**Which of the crystals of space group P6_3mc has the wanted volume per atom**

There are 12 crystals of space group P6_3mc to choose from. We want one whose volume per atom is 26.087 Å³, within 0.700 Å³, and we calculate one candidate at a time with r2SCAN in the unnamed plane-wave code.

The table below gives the mean atomic mass of each candidate, which is known in advance.

| candidate | mean atomic mass (u) |
|---|---|
| ScNbInC | 66 |
| ZrTaAlC | 78 |
| YAuGe | 120 |
| LaCdGe | 108 |
| La7Pd3 | 129 |
| La7Ni3 | 115 |
| LiZnGe | 48 |
| CuCNO | 26 |
| YAlCO | 36 |
| ZnHgS2 | 83 |
| La7Pt3 | 156 |
| NbAlWC | 79 |

Earlier results for crystals of space group P6_3mc show that those with a higher mean atomic mass mostly have a larger volume per atom. We use this to guide the choice.

The search opens with NbAlWC, whose volume per atom turns out to be 13.819 Å³.

We are below the target, so the next crystal should have a higher mean atomic mass. La7Pd3 fits, with 129 u, and gives 30.811 Å³.

From the last two points, a straight line gives a mean atomic mass of about 115 u for the target. We pick La7Ni3, whose mean atomic mass of 115 u is nearest, and obtain 28.448 Å³.

A straight line through the last two results puts the target at a mean atomic mass of about 101 u. Of the crystals left, LaCdGe comes nearest, with 108 u. It gives 25.789 Å³.

That is close enough to 26.087 Å³, and the search ends with this crystal.